Worked example: tuning the band gap of Ga4Te3Se (P3m1) through the strain along [0001] under uniaxial stress

Using VASP and r2SCAN, we search for the strain along [0001] under uniaxial stress at which Ga4Te3Se (P3m1) reaches a band gap of 0.80 eV within 0.01 eV. These values were computed on structures relaxed beforehand with r2SCAN+D3(BJ). Calculations are available only at the following settings: 0, +1, +2 and +3 %.

We begin at 0 % and obtain 0.73 eV. Since the opening run sat at an end of the available settings and fell short of the target, the search can move in one direction only. The next candidate is +2 %, which yields 0.87 eV. A straight line through the last two runs reaches the target at about +1.0 %. The nearest available setting is +1 %, which gives 0.80 eV. That value lies close enough to the target of 0.80 eV, and the search stops after three runs.